Which of 14 crystals of four elements has an elastic constant C11 of 103 GPa within 10 GPa is determined by PBEsol calculations in VASP, one candidate at a time. Each candidate's formation energy, as obtained in earlier calculations, is given in the table.

| candidate | formation energy (eV/atom) |
|---|---|
| MgZrAl2O6 (P4/mmm) | -2.7989 |
| Ti2SnBrN3 (P4/mmm) | -0.7678 |
| LaScAl2O6 (Fm-3m) | -3.1962 |
| Hf2NiPtGe2 (R3m) | -0.8809 |
| YAl2GaN4 (P-42m) | -1.1281 |
| AlGa3Sb3As (R3m) | -0.1479 |
| ScAl2InN4 (I-4) | -1.1499 |
| Al3GaSb2As2 (R3m) | -0.2069 |
| NaLaTa2O6 (Fm-3m) | -2.8473 |
| GaAuPdSn (P3m1) | -0.3506 |
| LiCSN (R3m) | -0.3517 |
| YGaCu2O4 (P-3m1) | -1.8055 |
| Na2TlAgO2 (I4mm) | -0.8371 |
| LuYCo6B4 (P6/mmm) | -0.5757 |

Among crystals of four elements, a higher formation energy has mostly gone with a lower elastic constant C11 in earlier results. The search uses this as a guide.

First, MgZrAl2O6 is calculated: 423 GPa. The result is too high. Next is LuYCo6B4, whose formation energy is higher (-0.5757 eV/atom), giving 417 GPa. To lower the result, AlGa3Sb3As is chosen for its higher formation energy of -0.1479 eV/atom. It gives 106 GPa. This crystal satisfies the target within tolerance and is the one sought.